We ask which of 12 crystals that contain copper has a density of 7.58 g/cm³, within 0.20 g/cm³. The density is calculated with r2SCAN+D3(BJ) in the unnamed code, one candidate at a time. For every candidate, the mean atomic mass is known in advance and is given in the following table.

| candidate | mean atomic mass (u) |
|---|---|
| Zn2InCuS4 (I-42m) | 54.7 |
| InCuO2 (P6_3/mmc) | 52.6 |
| LaZr2CuO6 (P4/mmm) | 48.1 |
| Ta2Al5Cu (P4/mmm) | 70.0 |
| Cu2ZnSnSe4 (I-4) | 78.4 |
| InCuSeS (Cc) | 72.3 |
| Ti2CuRu (P4/mmm) | 65.1 |
| Cu3Sn (P6_3/mmc) | 77.3 |
| LaTi2CuO6 (P4/mmm) | 39.4 |
| LaHf2CuO6 (P4/mmm) | 65.5 |
| Cu2AgRh (Heusler) | 84.5 |
| Cu3Sn (Fm-3m) | 77.3 |

For crystals that contain copper, earlier results indicate that the density is mostly higher where the mean atomic mass is higher. This relation helps in choosing which candidate to try.

We begin with Cu3Sn (P6_3/mmc), for which the calculation gives 9.36 g/cm³. This is too high, so a crystal with a lower mean atomic mass is chosen next: Ti2CuRu, with a mean atomic mass of 65.1 u. It gives 7.68 g/cm³. That crystal meets the target within the tolerance, so the search concludes here, having taken two runs.